**Which of the crystals of space group Imm2 has the wanted density**

Search over 11 crystals of space group Imm2. Target density: 8.79 g/cm³ within 0.20 g/cm³. Each candidate is a separate PBE calculation in SIESTA. The table lists the mean atomic mass of all candidates, known beforehand.

```
candidate    mean atomic mass (u)
Y2Sc3In2N7                   45.7
CoNiMoSi6                    42.5
Y2Sc3Ga2N7                   39.3
Si5C                         25.4
TiTa2IrO8                    60.8
Sc2GeTe2Se2                  82.2
Al5SbP4                      38.1
In5SbP4                      82.0
TiNbWN3                      61.1
Zr3SiO4                      45.7
Y2Sc3Al2N7                   33.2
```

Earlier results for crystals of space group Imm2 show a trend. Those with a higher mean atomic mass mostly have a higher density. This guides the choice of the next candidate.

Candidate 1 is Y2Sc3Al2N7. The calculated density is 4.69 g/cm³. Too low. So the next pick has a higher mean atomic mass. TiNbWN3, with 61.1 u, gives 9.86 g/cm³. By a straight line through the last two points, the target lies at a mean atomic mass of about 55.3 u. The next pick is TiTa2IrO8 (60.8 u), which gives 8.79 g/cm³. This is the crystal that was looked for. The search ends here.